So here's the problem: for ScAlGaInO6 (R3), what biaxial strain in the (0001) plane gives a band gap of 3.457 eV, to within 0.007 eV? We'll work it out with vdW-DF calculations in SIESTA. Just so it's clear, the relaxation of the structures was done earlier, with PBEsol. We can only run the calculation at a fixed set of settings, namely -2.25, -1.5, -0.75 and 0 %.

So first we try 0 %. That gives 3.308 eV. So the opening run was at the edge of the range, and it gave too low a value. There is no room to go further out, which means every remaining candidate is on one side. We take -0.75 % next and get 3.366 eV. If we draw a straight line through the last two runs, it reaches the target at about -1.93 %. The nearest setting we can use is -2.25 %, and that gives 3.452 eV. That is within the tolerance, so the search ends here, after three runs.